Which of 12 crystals of space group P3m1 that contain sulfur has a c-axis lattice thermal conductivity at 300 K of 24.7 W/(m K), within 0.5 W/(m K)? The c-axis lattice thermal conductivity at 300 K is calculated with PET-OMAD-S in UPET, one candidate at a time.

Earlier calculations have already determined the transverse speed of sound of each candidate. These values are listed here.

| candidate | transverse speed of sound (km/s) |
|---|---|
| CdHgS2 | 1.54 |
| MgCdSeS | 1.87 |
| Zn3CdSe2S2 | 2.24 |
| Mg2Zn2TeS3 | 2.37 |
| MgZn2S3 | 2.75 |
| Cd2HgS3 | 1.65 |
| CdZnS2 | 2.25 |
| Cd6Te3Se2S | 1.58 |
| Zn3CdSeS3 | 2.38 |
| ZnBeS2 | 3.64 |
| MgBeCdS3 | 2.47 |
| Zn2Cd2TeS3 | 1.91 |

Among crystals of space group P3m1 that contain sulfur, earlier results show a common trend: the higher the transverse speed of sound, the higher the c-axis lattice thermal conductivity at 300 K, in most cases. This trend directs the search.

The calculation for MgCdSeS, the first candidate, gives a c-axis lattice thermal conductivity at 300 K of 7.3 W/(m K). A candidate with a higher transverse speed of sound should bring the value up. The next one is ZnBeS2, whose transverse speed of sound is 3.64 km/s, and it gives 25.0 W/(m K). Its result lies within the tolerance, so this is the crystal that was looked for.